**A crystal with a chosen density among crystals of space group P4/mmm that contain nitrogen**

Finding which of the 16 crystals of space group P4/mmm that contain nitrogen has a density of 4.92 g/cm³, within 0.30 g/cm³, meant calculating the candidates one after the other, which I did with PBE in VASP 6.6.1.

For every candidate the mean atomic mass was already available, as the table below shows.

```
candidate  mean atomic mass (u)
C3N                       12.51
ZrTiN                     51.03
ZrAl3N4                   28.52
WSiS2N                    58.01
ScIn2N3                   52.77
Na3Zn2N                   35.62
Zn4SnN                    65.71
LuSc2N3                   51.15
SiBN2                     16.73
MgSn6N                    93.82
Ta3RhN4                   87.72
AlGaN                     36.90
Ti2NO                     31.43
SrRuN2                    54.18
Lu2AsN                   109.72
La6N                     121.07
```

For crystals of space group P4/mmm that contain nitrogen, earlier results show the mean atomic mass and density mostly rise together: where the mean atomic mass is higher, the density is mostly higher as well. That guided the choice.

The first candidate was Lu2AsN, with a density of 9.76 g/cm³.

Since the result was above the target, I moved to LuSc2N3, with a lower mean atomic mass of 51.15 u, and got 4.78 g/cm³.

That makes this crystal the one being looked for, and the search stops here.